### Al3SbAsP (P3m1): setting the lattice parameter c by changing the share of Al replaced by Si

For Al3SbAsP (P3m1), the share of Al replaced by Si is changed until the lattice parameter c is 10.0370 Å, within 0.0040 Å. All runs are done with MACE-MPA-0 in MACE. Only the values 0, 3.7, 8.33 and 16.67 % can be sampled in the calculations.

We start at 8.33 %. The result is 10.0830 Å. This is too high. One run does not show which way to go, so a second run is made at 3.7 %. It gives 10.0991 Å. From a straight line through the last two points, the target lies at about 21.6 %. The run at 16.67 % gives 10.0379 Å. The value is within the tolerance. No further runs are needed. The search took three runs.